At what biaxial strain in the (001) plane does the density of YAs (rock salt) come to 5.78 g/cm³, give or take 0.02 g/cm³? This search answers the question with PBE calculations run in CP2K 2026.2. Runs are available at -4.5, -3, -1.5 and 0 % and at no other settings.

The first run, at -1.5 %, gives 5.64 g/cm³.

The value obtained so far is too low. Since stretching a crystal usually lowers its density, the next run uses -4.5 %, which gives 5.95 g/cm³.

The linear estimate from the last two runs is about -2.9 %. The nearest setting we can use is -3 %, and it gives 5.79 g/cm³.

This is within the tolerance, so the search is complete.